Among 10 crystals that contain yttrium, one is sought whose band gap equals 4.2 eV within 0.2 eV. The candidates are calculated one after the other with PBEsol in VASP 6.6.1.

The formation energy of each candidate is known from earlier calculations and is listed below.

\begin{tabular}{lrr}
\hline
candidate & structure & formation energy (eV/atom) \\
\hline
YScAl4N6 & Cm & -1.5537 \\
La2YTaO7 & Cmmm & -3.4032 \\
YAsO4 & I4\_1/a & -2.4788 \\
YScTa2O8 & P2 & -3.3086 \\
LaYO3 & P2\_1/m & -3.5766 \\
YAlIr & Imma & -0.8584 \\
Y2AsN & P3m1 & -1.1256 \\
Y2MoN2O2 & P-6m2 & -1.9013 \\
Y2Sc4AlIn3N10 & C2 & -1.2364 \\
Y3NbO7 & Cmcm & -3.4552 \\
\hline
\end{tabular}

The choice is guided by earlier results for crystals that contain yttrium: where the formation energy is higher, the band gap mostly takes a smaller value.

The first crystal calculated is YAsO4, with a result of 3.8 eV.

As the value falls short of the target, the next candidate should have a lower formation energy. This is YScTa2O8, at −3.3086 eV/atom, which gives 4.1 eV.

As this agrees with the target value of 4.2 eV within the tolerance, this crystal is the one sought.